Share of Te replaced by S and the lattice parameter a of InSb3Te3Se3 (single layer)

At which share of Te replaced by S does the lattice parameter a of InSb3Te3Se3 (single layer) reach 4.12 Å, within 0.01 Å? We answer this with PET-OMAD-S calculations in UPET. The calculations can be run at 0, 16.7, 66.7, 83.3 and 100 % and at no other settings.

A first run at 16.7 % yields 4.08 Å. The result lies below the target. To find the direction, a second run at 66.7 % follows, giving 3.96 Å. A linear estimate from the last two points puts the target near 0 %. We run at 0 %, the closest setting, and get 4.12 Å. This matches the target of 4.12 Å within tolerance. The search stops after three runs.